Target: a volume per atom of 16.2 Å³ for LiCuS (P4_2/mmc), within 0.2 Å³. Setting: share of Cu replaced by Ag. Method: r2SCAN in the unnamed code. Runs can be done only at 0, 25, 50, 75 and 100 %, and at no other settings.

Run one is at 100 % and comes out at 18.1 Å³. Run one used an extreme setting, and its value was too high. That leaves settings on one side only, and 50 % comes next, giving 16.1 Å³. That falls within tolerance, which finishes the search in two runs.